### Search among films that contain silicon for a crystal with a set ionisation energy

Among 15 films that contain silicon, a crystal with an ionisation energy of 9.55 eV, within 0.10 eV, is sought. Candidates are calculated one after the other with HSE06@PBE in GPAW 26.7.0. Prior to these calculations, all structures were relaxed with PBE.

Earlier calculations provide the band gap of every candidate, as shown below.

```
candidate       crystal structure                    film  band gap (eV)
Si3N4(0001)                P6_3/m                   5.9 Å            3.6
Si2SO3(100)                     –   8 Å, S at the surface            1.7
LaNbSi2O8(100)              I-4m2                   6.9 Å            4.4
SiGeO4(100)                    C2                   4.2 Å            6.1
ZnSiN2(010)                Pna2_1                   9.5 Å            3.8
SiS2(110)                       –  10 Å, S at the surface            3.6
Si3Sn(11-20)                  R3m         8.1 Å, H-capped            1.8
Si5PbC6(10-10)               P31m                   9.6 Å            2.3
Si2Ge3Sn(010)                Imm2        18.4 Å, H-capped            1.0
SiGe4(001)                   C2/m         5.5 Å, H-capped            2.7
SiGe2(001)                   Cmcm         9.9 Å, H-capped            1.1
SiGe3(10-10)               P6_3mc        13.9 Å, H-capped            1.2
Si4Ge(100)                   C2/m        11.3 Å, H-capped            1.8
Y2Si2O7(110)                    –  11 Å, O at the surface            5.9
ZnSiP2(110)                 I-42d                   5.7 Å            0.9
```

The selection is guided by a trend seen in earlier results for films that contain silicon: where the band gap is larger, the ionisation energy is mostly higher as well.

1. A first calculation was made for Y2Si2O7(110), giving 7.63 eV.
2. To bring the result up, a candidate with a larger band gap is needed. The next calculation is for SiGeO4(100), with a band gap of 6.1 eV, and gives 9.55 eV.

With this result, the crystal sought is identified, and the search is stopped.